Which biaxial strain in the (100) plane gives MgGeP2 (I-42d) a volume per atom of 21.83 Å³, within 0.04 Å³, is determined here by calculations with r2SCAN in the unnamed plane-wave code. Runs could be performed at -2, -1, 0, +1 and +2 % and at no other settings.

At 0 %, the first run yields 22.05 Å³. The value so far was too high. Since stretching a crystal usually gives it more volume, the next run moved to −2 %, which gave 21.59 Å³. By a linear estimate from the last two runs, the target lies at about −1.0 %. At −1 %, the nearest setting available, the value is 21.82 Å³. That result is within the tolerance, and no further runs were needed.